Calculations with SevenNet-l3i5 in SevenNet 0.13.0 serve to find the share of Bi replaced by Sb that brings the Poisson's ratio of MgBi2O6 (P4_2/mnm) to 0.3008, to within 0.0020. Calculations are available only at 0, 25, 50, 75 and 100 %, so the answer must be chosen from these settings.

A first calculation at 50 % yields 0.2843. This is too low, and one run does not show which way to go, so a second run follows at 100 %. It gives 0.2589. A linear estimate places the target at about 18 %. At 25 %, the nearest available setting, the result is 0.2918. A straight line through the last two runs reaches the target near 4 %. The nearest available setting, 0 %, gives 0.3014. The target of 0.3008 is thereby reached within the tolerance, after four runs in total.